The question here is which of 12 crystals of space group F-43m has an elastic constant C11 of 204 GPa, within 5 GPa. The elastic constant C11 is calculated with MACE-MPA-0+D3(BJ) in MACE, one candidate at a time. The table below lists the formation energy for each candidate, taken from earlier calculations.

| candidate | formation energy (eV/atom) |
|---|---|
| TiMnIrGe | -0.5396 |
| Mg4SiSnO8 | -2.7197 |
| SrMgFeH6 | -0.4694 |
| MgZnFeH6 | -0.2371 |
| HfMnIrGe | -0.4439 |
| ZnGa4CdO8 | -1.9188 |
| Mg4HfSiO8 | -3.0709 |
| SiGeO4 | -2.3125 |
| ZrMnIrGe | -0.4043 |
| BaTaSbO6 | -2.5428 |
| Mg4SiGeO8 | -2.7899 |
| MgSc4ZnO8 | -3.3092 |

Among crystals of space group F-43m, a higher formation energy has mostly gone with a lower elastic constant C11 in earlier results. That helped decide which candidate to try.

First came TiMnIrGe. Its elastic constant C11 came out at 284 GPa. Too high, so the search moved to a higher formation energy. The next candidate, MgZnFeH6 with -0.2371 eV/atom, gave 206 GPa. With 206 GPa, MgZnFeH6 meets the target of 204 GPa. In all, this took two runs.